We look for the strain along [0001] under uniaxial stress that brings the density of Hg3Te2Se (P3m1) to 8.27 g/cm³, within 0.01 g/cm³, using Stillinger-Weber calculations in LAMMPS 22 Jul 2025. Only the settings -3.6, -2.4, -1.2 and 0 % are available for calculation.

Starting at 0 %, we get 8.15 g/cm³. The current value is too low. It is known that stretching a crystal usually lowers its density, so the search shifts to -2.4 % and finds 8.23 g/cm³. Drawing a straight line through the two latest points puts the target near -3.6 %. At -3.6 %, the nearest setting we can use, the value is 8.26 g/cm³. That is within the tolerance, so the search stops here.

Here are all the runs, in the order they were made.

| strain (%) | density (g/cm³) |
|---|---|
| 0 | 8.15 |
| -2.4 | 8.23 |
| -3.6 | 8.26 |